**Which of the crystals that contain oxygen has the mean nearest-neighbour distance we want**

We search 13 crystals that contain oxygen for a mean nearest-neighbour distance of 2.24 Å, within 0.02 Å, calculating one candidate at a time with CHGNet 0.3.0 in the chgnet package.

The table gives the mean atomic mass of each candidate, which we know from the start:

| candidate | structure | mean atomic mass (u) |
|---|---|---|
| Sr3Hf2O7 | I4/mmm | 61 |
| CsScMo2O8 | P-3m1 | 41 |
| NbMoO5 | I4mm | 38 |
| ZrSiO4 | Cmmm | 31 |
| BiVO4 | P4/nbm | 54 |
| SiO2 | Fd-3m | 20 |
| Ru3O4 | Fd-3m | 52 |
| MgCd2CoO4 | R3m | 47 |
| HfSnO4 | R-3m | 60 |
| MgSO4 | Cmcm | 20 |
| LuYO3 | P3m1 | 62 |
| Zr2SiGeO8 | I-4 | 34 |
| Sr3FeTeO7 | I4mm | 47 |

We lean on a trend from earlier results. In crystals that contain oxygen, the ones with a higher mean atomic mass mostly show a larger mean nearest-neighbour distance, and that tells us where to look.

The first candidate is Ru3O4, which gives 2.01 Å. Too low. We move to a higher mean atomic mass and take LuYO3, whose mean atomic mass is 62 u. It gives 2.25 Å. This crystal meets 2.24 Å, and we need to look no further.